We want a mean nearest-neighbour distance of 2.132 Å for HfNbO4 (R-3m), within 0.002 Å. The setting to change is the biaxial strain in the (0001) plane. All runs are PBEsol calculations in VASP 6.6.1. We can only run the calculation at -3, -2, -1 and 0 %. No other settings are available.

The first run, at 0 %, gives 2.153 Å. The last run gives a value that is too high. The next setting follows from the fact that stretching a crystal usually moves its atoms apart. It is -1 %, and it gives 2.144 Å.

We draw a straight line through the last two results. It meets the target near -2.3 %. We run at -2 %, the closest setting, and get 2.133 Å. This meets the target. The search is over after three runs.